**A search among crystals that contain gallium for a target formation energy**

Which of 10 crystals that contain gallium has a formation energy of -0.41 eV/atom, within a tolerance of 0.02 eV/atom? To answer this, the formation energy of individual candidates is calculated in turn with MACE-MPA-0 in MACE.

Previous calculations have established the mean nearest-neighbour distance of each candidate. The table below presents these values.

| candidate | structure | mean nearest-neighbour distance (Å) |
|---|---|---|
| Al2GaInN4 | P2/m | 2.11 |
| MgAl2Ga | I-4m2 | 2.93 |
| Ga3AsP2 | C222_1 | 2.40 |
| TbGaAg2 | Heusler | 2.97 |
| Al4GaP5 | R3m | 2.38 |
| AlGaInP3 | Pm | 2.42 |
| GaIn3SbAs2P | Pm | 2.57 |
| Ga3Bi2P | I-4m2 | 2.59 |
| TiGa2Ag | P3m1 | 2.81 |
| GaN | P4_2/mnm | 1.93 |

Earlier results for crystals that contain gallium show that those with a larger mean nearest-neighbour distance mostly also have a higher formation energy. This tendency guides the choice of candidates here.

The search begins with Al4GaP5, for which the calculation gives -0.59 eV/atom. This value is too low, so a crystal with a larger mean nearest-neighbour distance is considered next: Ga3Bi2P, whose mean nearest-neighbour distance is 2.59 Å. It gives -0.07 eV/atom. Linear estimation from the two latest results indicates a mean nearest-neighbour distance of about 2.45 Å. Of those remaining, AlGaInP3 (2.42 Å) is the nearest, and it gives -0.41 eV/atom. The deviation from the target lies within the tolerance. This crystal is accordingly the one sought, found after three runs.